Calculations with MACE-MPA-0 in MACE were run on one candidate at a time to find which of 16 crystals of two elements had a shear modulus of 69 GPa, within 2 GPa.

Values of mean nearest-neighbour distance for each candidate, taken from earlier calculations, were as follows.

| candidate | structure | mean nearest-neighbour distance (Å) |
|---|---|---|
| Si3Sb4 | Fd-3m | 2.67 |
| LiAg2 | P-62m | 2.73 |
| In2Ru | Fddd | 2.84 |
| SiGe3 | P-6m2 | 2.44 |
| Ge9Pb | R3m | 2.50 |
| Ta2P3 | P-6m2 | 2.35 |
| HgO | zinc blende | 2.30 |
| Ni2O3 | R-3c | 1.94 |
| Sn3P4 | P-43m | 2.56 |
| Ga2Au | antifluorite | 2.69 |
| LuMg2 | P6_3/mmc | 3.24 |
| Si4Ge | R-3m | 2.37 |
| KAs2 | cubic Laves | 3.12 |
| SiSn3 | Fmm2 | 2.63 |
| Ir3O8 | Cmmm | 1.92 |
| Nb2Hg | P6_3/mmc | 2.79 |

Candidates were picked using a trend seen in earlier results for crystals of two elements, where those with a larger mean nearest-neighbour distance mostly showed a lower shear modulus.

The first candidate was Si3Sb4, with a shear modulus of 13 GPa.

Since the last result fell short of the target, Ir3O8 was tried next, as its mean nearest-neighbour distance of 1.92 Å was smaller. It gave 95 GPa.

A straight line through the last two results put the target at a mean nearest-neighbour distance of about 2.16 Å. Of the remaining candidates, HgO came nearest, with 2.30 Å, and it gave 5 GPa.

The last two results, joined by a straight line, suggested a mean nearest-neighbour distance of about 2.03 Å. The next run was therefore for Ni2O3, at 1.94 Å, and gave 69 GPa.

Its result lay close enough to the target of 69 GPa, so this was the crystal that was looked for.